At which biaxial strain in the (110) plane does the mean nearest-neighbour distance of SiC (zinc blende) reach 1.8927 Å, within 0.0006 Å? Calculations with r2SCAN in VASP answer this. Only the settings 0, +0.5, +1 and +1.5 % are available for a run, and the search stays within them.

Starting at +0.5 %, we find 1.8887 Å.

At this point the value is too low. The next run uses +1 %, because stretching a crystal usually moves its atoms apart, and it gives 1.8916 Å.

The value moves toward the target without reaching it. A run further on, at +1.5 %, returns 1.8944 Å.

The target of 1.8927 Å lies between the results for +1 % and +1.5 %, two neighbouring settings, but neither result falls within the tolerance. The closest is +1 %, with 1.8916 Å. A straight line between the two results reaches the target at about +1.20 %.